# Screening crystals with the hcp structure by minimum optical phonon frequency

The task: find one of 9 crystals with the hcp structure whose minimum optical phonon frequency is 71.7 cm⁻¹, within 5.0 cm⁻¹. We calculate candidates one by one with vdW-DF-cx in SIESTA.

Earlier calculations give the volume per atom of each candidate. The table lists them.

\begin{tabular}{lr}
\hline
candidate & volume per atom (Å³) \\
\hline
Cd & 21.0 \\
Mg & 22.9 \\
Ag & 17.1 \\
Os & 14.0 \\
Au & 17.6 \\
Ti & 16.9 \\
Cu & 11.5 \\
Tl & 29.7 \\
In & 26.7 \\
\hline
\end{tabular}

Among crystals with the hcp structure, a larger volume per atom mostly goes with a lower minimum optical phonon frequency, as earlier results show. This guides our next pick.

The search begins with Au, at a minimum optical phonon frequency of 47.3 cm⁻¹. This is too low. So we pick a crystal with a smaller volume per atom: Os, with 14.0 Å³. It gives 168.5 cm⁻¹. We draw a straight line through the last two points. It predicts the target near a volume per atom of 16.9 Å³. The closest remaining candidate is Ti (16.9 Å³). Its result is 128.2 cm⁻¹. The result lies above the target. The next candidate needs a larger volume per atom. We take Ag (17.1 Å³) and get 75.1 cm⁻¹. That matches the target of 71.7 cm⁻¹, and we stop here after four runs.